Which of 12 silver-doped crystals has a substitution energy of -0.33 eV, within 0.07 eV? To answer this, we run PBEsol calculations in VASP 6.6.1, one candidate at a time. Each candidate's distance to the site's neighbours is known from earlier calculations. The values are as follows.

| candidate | crystal structure | defect | mean distance to neighbours (Å) |
|---|---|---|---|
| HfTiB4 | P6/mmm | Ag-doped, cell of 24 atoms | 2.45 |
| CuPt | R-3m | Ag-doped, cell of 32 atoms | 2.69 |
| MgIn2 | I4/mmm | Ag-doped, cell of 27 atoms | 3.14 |
| MgZnCd4S6 | P3m1 | Ag-doped, cell of 48 atoms | 2.47 |
| ZnPd6Pb | P4/mmm | Ag-doped, cell of 32 atoms | 2.79 |
| Cu3AsS4 | P-43m | Ag-doped, cell of 32 atoms | 2.45 |
| Mg5Zn | P2/m | Ag-doped, cell of 24 atoms | 3.01 |
| NbAl2Ru | I-4m2 | Ag-doped, cell of 32 atoms | 2.81 |
| Co | Fd-3m | Ag-doped, cell of 24 atoms | 2.76 |
| Ir | fcc | Ag-doped, cell of 27 atoms | 2.75 |
| LiRh2As | Heusler | Ag-doped, cell of 32 atoms | 2.58 |
| Pd2Si | antifluorite | Ag-doped, cell of 24 atoms | 2.52 |

To choose the next candidate, I rely on earlier results for silver-doped crystals: those with a larger distance to the site's neighbours mostly have a lower substitution energy.

The search opens with Ag-doped NbAl2Ru, which gives 1.52 eV.

Because the result is too high, we move to a larger distance to the site's neighbours and choose Ag-doped Mg5Zn (3.01 Å). Its result is -0.33 eV.

This matches -0.33 eV within the tolerance, so the search ends here after two runs.